Calculations with PBE in VASP 6.6.1 are used to find the pressure for which YScSb4 (Amm2) attains a mean nearest-neighbour distance of 3.1132 Å, to within 0.0008 Å. The settings considered here are restricted to 0, 0.5, 1 and 1.5 GPa.

An initial run is made at 0 GPa and results in 3.1180 Å. It is known that pressure usually brings the atoms closer together. With the current value too high, the calculation was therefore repeated at 1 GPa, which yielded 3.1071 Å. From a straight line through the two most recent results, the target is expected at about 0.44 GPa. The run is made at 0.5 GPa, the nearest available setting, and gives 3.1126 Å. The result is therefore sufficiently close to the target of 3.1132 Å, and no further runs were needed.

For reference, the runs discussed above are collected in the table below in the sequence in which they were carried out.

| pressure (GPa) | mean nearest-neighbour distance (Å) |
|---|---|
| 0 | 3.1180 |
| 1 | 3.1071 |
| 0.5 | 3.1126 |